We have 11 crystals of two elements and want one whose minimum direct gap is 2.5 eV, plus or minus 0.2 eV. One candidate at a time, we calculate it with LDA in the unnamed plane-wave code. The table below lists the volume per atom for every candidate, taken from earlier calculations.

```
candidate     structure  volume per atom (Å³)
MgTe        zinc blende                  32.3
Al2O3          corundum                   8.3
InP         zinc blende                  24.7
PbTe          rock salt                  32.5
BN          zinc blende                   5.7
AlN            wurtzite                  10.2
MgS           rock salt                  16.9
Mg2Ge      antifluorite                  20.7
SiO2             P3_221                  12.2
MgSe          rock salt                  19.6
AlN         zinc blende                  10.2
```

Earlier results for crystals of two elements show that those with a larger volume per atom mostly have a smaller minimum direct gap. That gives us a way to choose the next candidate.

The first candidate is Al2O3, which gives 6.4 eV.

Too high. We go to a larger volume per atom and take Mg2Ge, whose volume per atom is 20.7 Å³. That gives 1.2 eV.

A straight line through the last two results puts the target at a volume per atom of about 17.6 Å³. Of the crystals left, MgS comes nearest with 16.9 Å³, and it gives 3.8 eV.

Fitting a straight line through the last two results gives a volume per atom near 18.8 Å³. We pick MgSe, at 19.6 Å³, the nearest one left, and get 2.6 eV.

Since the result is within the tolerance of the target value, this is the crystal we wanted.